The task is to find the biaxial strain in the (001) plane at which CoSi2 (fluorite) has a mean nearest-neighbour distance of 2.2727 Å, within 0.0007 Å. I use LDA calculations in VASP for it. Keep in mind that the setup allows -4.5, -3, -1.5 and 0 % and nothing else.

The first run, at 0 %, gives 2.2889 Å. The value so far is too high. Since stretching a crystal usually moves its atoms apart, I move to -1.5 %, which gives 2.2806 Å. The linear estimate from the last two runs puts the target at about -2.9 %. At -3 %, the closest setting I can use, the value is 2.2744 Å. The last step goes the right way but not far enough, so I move on to -4.5 %. It gives 2.2708 Å. Although 2.2727 Å falls between the results for the neighbouring settings -4.5 % and -3 %, neither of them comes within the tolerance, so the search ends without a match. Of the two, -3 % comes closest with 2.2744 Å, and interpolating linearly between them puts the target near -3.7 %.